# Determination of the biaxial strain in the (11-20) plane at which ZnHgS2 (P3m1) attains a target density

The biaxial strain in the (11-20) plane at which the density of ZnHgS2 (P3m1) reaches 5.73 g/cm³, within 0.01 g/cm³, was sought by calculations at the PET-OMat-S level with UPET 0.3.1. No runs can be carried out except at 0, +1, +2 and +3 %.

The starting point was 0 %, for which 5.85 g/cm³ was found. A value that is too high has been obtained up to this point. Since stretching a crystal usually lowers its density, the setting +2 % is selected next, and the result is 5.73 g/cm³. The tolerance is met, and the search is concluded with two runs in total.